One candidate at a time, PBEsol calculations in VASP give the minimum optical phonon frequency of 13 crystals of space group P-43m, until one reaches 51.3 cm⁻¹ within 7.0 cm⁻¹. The table lists the volume per atom of every candidate, taken from earlier calculations.

| candidate | volume per atom (Å³) |
|---|---|
| Mg3ZnTe4 | 31.996 |
| Mg4TiN4 | 12.345 |
| ScB3N4 | 7.741 |
| Zn4TeSe3 | 23.762 |
| Na3LiBr4 | 31.996 |
| Cs4SeS4 | 36.759 |
| Ga3SbN4 | 13.040 |
| Hf3TiO8 | 10.505 |
| Mg4HfN4 | 12.952 |
| Ga3InP4 | 21.347 |
| SrLi3GaTe4 | 30.723 |
| In4As3P | 27.498 |
| In4Sb3As | 33.003 |

The choice of candidate follows a pattern seen earlier for crystals of space group P-43m. Where the volume per atom is larger, the minimum optical phonon frequency is mostly lower.

Starting with SrLi3GaTe4, we obtain a minimum optical phonon frequency of 40.8 cm⁻¹.

Too low. The next candidate should have a smaller volume per atom, so we take In4As3P (27.498 Å³). Its result is 50.8 cm⁻¹.

The search stops here, since this crystal meets the requirement. It took two runs.